Find, among 8 crystals of space group P1, one with a band gap of 1.002 eV within 0.080 eV. Each candidate is calculated in turn with LDA in SIESTA. Structures: relaxed with PBE before the calculations reported here. The mean atomic mass of each candidate is already known:

```
candidate       mean atomic mass (u)
Al5GaIn6As2P10                    56
Ga4Sb2AsP                         79
Zn4SiGe3N8                        39
In4Sb2AsP                        101
In2CuSe3Br                        87
NaLi7B4O10                        12
AlGaBiP                           84
Ga3In5O12                         49
```

For crystals of space group P1, earlier results show that those with a higher mean atomic mass mostly have a smaller band gap, so the choice follows mean atomic mass. The search begins with In4Sb2AsP, giving 0.000 eV. The result is below the target, so we move to a lower mean atomic mass and take Ga4Sb2AsP, at 79 u. Result: 0.000 eV. Too low, so the next pick has a lower mean atomic mass: Al5GaIn6As2P10, 56 u, giving 1.036 eV. Its value matches 1.002 eV within the tolerance, so this is the crystal looked for.